The aim was to find the biaxial strain in the (001) plane that brings the band gap of ZrHfTi2O8 (Pmmm) to 2.30 eV, within 0.01 eV. The calculations used r2SCAN in the unnamed code. The accessible settings are restricted to -2, -1, 0, +1 and +2 %.

We started at 0 % and obtained 2.27 eV. Since one run alone gives no direction and the value was too low, a second run followed at +2 %. It yielded 2.19 eV. From the last two runs, a linear estimate puts the target at about -0.7 %. The run at the nearest setting, -1 %, yielded 2.30 eV. This lies within the tolerance of the target value. No further runs are needed.